Picking a crystal by its mean nearest-neighbour distance among crystals of space group P-4m2

So we have 15 crystals of space group P-4m2 to pick from. Target mean nearest-neighbour distance: 2.1963 Å, tolerance 0.0200 Å. Calculations are r2SCAN in VASP, one crystal at a time.

First, the mean atomic mass. We already have it for all of them:

```
candidate   mean atomic mass (u)
Mn3PtO                      75.2
Si7C                        26.1
ZnSnAs2                     83.5
ZrHfS4                      66.3
ScAlN2                      25.0
NiPd2IrGe2                 101.5
Ca3LaSi8                    40.3
Hf2TiVMo8                  101.9
TaAsO4                      53.3
HfSnS4                      70.9
Al3InAs2N2                  46.7
GaInBiAs                   117.1
Si14GeSn                    36.5
ZrSnO4                      45.7
SiGe2Sn                     73.0
```

For crystals of space group P-4m2, a higher mean atomic mass mostly goes with a larger mean nearest-neighbour distance. That is what earlier results show. So it guides our choice. For ZnSnAs2, the mean nearest-neighbour distance is 2.5016 Å. That's our starting point. Too high. So next we want a lower mean atomic mass. That's ZrSnO4, at 45.7 u. It gives 2.0437 Å. A linear estimate from the last two results says: mean atomic mass near 58.3 u. The nearest candidate left is TaAsO4, with 53.3 u. Result: 2.0175 Å. The result for TaAsO4 moved away from the target. That goes against the rule of thumb. So the mean atomic mass isn't all that counts. We keep going. With the result too low, Mn3PtO came next because of its higher mean atomic mass (75.2 u). It gave 2.1855 Å. Good. This is the crystal we wanted.